## Finding the pressure at which TiCo6SiGe5 (P6mm) reaches a given lattice parameter a

In this exercise we look for the pressure at which TiCo6SiGe5 (P6mm) has a lattice parameter a of 4.89 Å, within 0.01 Å. The calculations are done with PET-OMat-S in UPET. The setting cannot be varied freely here, because results can be obtained at 0, 5, 10 and 15 GPa and at no other values.

We begin at 15 GPa and obtain 4.85 Å. So far the value is too low. Since pressure usually shortens the lattice parameters, the next setting should lie on the side that corrects this, and we therefore try 5 GPa, which gives 4.93 Å.

Drawing a straight line through the last two results, we expect the target near 10.0 GPa. We therefore run at 10 GPa, the closest setting available, and obtain 4.89 Å. Since this is close enough to the target of 4.89 Å, no further runs are needed.